### Selection from rhodium-doped crystals by substitution energy

Among 12 rhodium-doped crystals, a crystal with a substitution energy of 1.4 eV, within 0.2 eV, was sought. The substitution energy was calculated for one candidate at a time with r2SCAN+rVV10 in the unnamed plane-wave code. Values of the distance to the site's neighbours from earlier calculations are collected below for all candidates.

| candidate | crystal structure | defect | mean distance to neighbours (Å) |
|---|---|---|---|
| WN | WC type | Rh-doped, cell of 36 atoms | 2.351 |
| SnS2 | P6_3mc | Rh-doped, cell of 24 atoms | 2.389 |
| GaN | wurtzite | Rh-doped, cell of 36 atoms | 2.058 |
| La2MgCoO6 | R-3 | Rh-doped, cell of 40 atoms | 1.958 |
| ZnTe | zinc blende | Rh-doped, cell of 32 atoms | 2.628 |
| RuP2 | Pnnm | Rh-doped, cell of 24 atoms | 2.378 |
| Cu2ZnSnS4 | I-4 | Rh-doped, cell of 32 atoms | 2.286 |
| LiLa2FeO6 | R-3 | Rh-doped, cell of 40 atoms | 1.934 |
| SnS | Pnma | Rh-doped, cell of 32 atoms | 2.428 |
| Ge2Sb2Te5 | P-3m1 | Rh-doped, cell of 36 atoms | 2.741 |
| FeNi3 | Cu3Au type | Rh-doped, cell of 32 atoms | 2.508 |
| TiO2 | I4_1/amd | Rh-doped, cell of 30 atoms | 1.970 |

Within rhodium-doped crystals, earlier results link a larger distance to the site's neighbours to a lower substitution energy in most cases. The candidates were chosen on this basis.

1. First, Rh-doped FeNi3 was calculated. The result is 0.9 eV.
2. To raise the result, a candidate with a smaller distance to the site's neighbours was selected: Rh-doped SnS, with 2.428 Å. It gives 1.3 eV.

This crystal is the one sought, and the search ends after two runs.